Finding the strain along [001] under uniaxial stress at which Ni3Cu3Sn2 (Pm) reaches a wanted uniaxial stress

This search targets a uniaxial stress of -2.5 GPa (within 0.2 GPa) for Ni3Cu3Sn2 (Pm), varying the strain along [001] under uniaxial stress. All runs use PBEsol in VASP. Runs can be performed at -1.5, -0.75, +0.75 and +1.5 %, but not at any intermediate setting.

A first run at +0.75 % gives 1.1 GPa. So far the value is too high. We know that more stretching needs more tensile stress, so the search continues with -1.5 % and obtains -2.5 GPa. That result meets the target of -2.5 GPa within the tolerance, and we stop after two runs.